The aim was to find the biaxial strain in the (001) plane at which the density of InNi3Cu3Bi (Pm) reached 10.708 g/cm³ within 0.009 g/cm³. This was determined from LDA calculations in CP2K. The grid of settings comprised -0.5, 0, +0.5 and +1 % only.

The first run, at 0 %, gave 10.728 g/cm³. The run so far had given a value that was too high. The next setting, +1 %, was taken on the side indicated because stretching a crystal usually lowers its density. It yielded 10.631 g/cm³. With the target between the values obtained at 0 % and +1 %, a run at the intermediate setting +0.5 % was performed, yielding 10.681 g/cm³. The settings 0 % and +0.5 % are neighbours, and the target of 10.708 g/cm³ lay between their results. Neither result fell within the tolerance, so the search ended without a match. The closest was 0 % at 10.728 g/cm³. A linear estimate between the two put the target near +0.21 %.